The aim was to find the biaxial strain in the (001) plane at which the maximum zone-centre phonon frequency without LO shift of AlInSbAs (Pmm2) came to 305.01 cm⁻¹, within 0.90 cm⁻¹. The runs used PBE in CP2K. Only a fixed set of settings was available for the simulations: -1.2, 0, +1.2 and +2.4 %.

The initial run was made at 0 % and gave 317.92 cm⁻¹. That was too high, and a single run could not show which way to go, so a second run followed at -1.2 %. It gave 324.15 cm⁻¹. A linear estimate from the last two runs put the target near +2.5 %, so the run was made at +2.4 %, the closest setting available. It gave 305.25 cm⁻¹. The value was within the tolerance of the target, which ended the search after three runs.